Target: a work function of 4.733 eV for InAg2 (R3m), within 0.020 eV. The thickness of a film with (11-20) faces is varied, and each run is calculated with LDA in GPAW. Runs can be made at 4.5, 6.1, 7.6 and 9.1 Å and at no other settings.

The run at 7.6 Å comes first and gives 4.394 eV. This is too low, and one run does not show which way to go. A second run at 6.1 Å gives 4.409 eV. The step was too small. Going further, to 4.5 Å, gives 4.723 eV. With the target of 4.733 eV met within tolerance, no further run is needed. The search took three runs.